Goal: a band gap of 1.4 eV, within 0.2 eV, among 16 crystals that contain aluminium. Method: HSE06@PBE in GPAW, applied to one candidate after another. The geometries come from an earlier relaxation with PBE.

The table gives the known mean atomic mass of each candidate:

<table>
<tr><th>candidate</th><th>structure</th><th>mean atomic mass (u)</th></tr>
<tr><td>Al4SbAs2P</td><td>P-42m</td><td>51</td></tr>
<tr><td>AlInO3</td><td>I4/mcm</td><td>38</td></tr>
<tr><td>Al6Ga2As7P</td><td>Cm</td><td>54</td></tr>
<tr><td>Al2O3</td><td>R3m</td><td>20</td></tr>
<tr><td>AlGa2SbP2</td><td>Cm</td><td>58</td></tr>
<tr><td>ZnAl2Se4</td><td>spinel</td><td>62</td></tr>
<tr><td>AlAgSe2</td><td>I-42d</td><td>73</td></tr>
<tr><td>Al5In3O12</td><td>P1</td><td>34</td></tr>
<tr><td>Al4GaBN6</td><td>Cm</td><td>23</td></tr>
<tr><td>YAl2GaN4</td><td>P3m1</td><td>34</td></tr>
<tr><td>AlInO3</td><td>P6_3/mmc</td><td>38</td></tr>
<tr><td>YAl4BN6</td><td>P3m1</td><td>24</td></tr>
<tr><td>Al2GaIn2P5</td><td>Cm</td><td>51</td></tr>
<tr><td>AlGa6InP8</td><td>Pm</td><td>50</td></tr>
<tr><td>Al2Ga2InAsP4</td><td>Cm</td><td>51</td></tr>
<tr><td>Sr2TaAlO6</td><td>Fm-3m</td><td>48</td></tr>
</table>

Earlier results for crystals that contain aluminium show a trend. Those with a higher mean atomic mass mostly have a smaller band gap. We use this to guide the choice.

First candidate: YAl2GaN4, with a band gap of 2.9 eV. Too high. The next choice is Al4SbAs2P, whose mean atomic mass is higher, at 51 u. Its result is 1.3 eV. This crystal is the one sought. The search took two runs.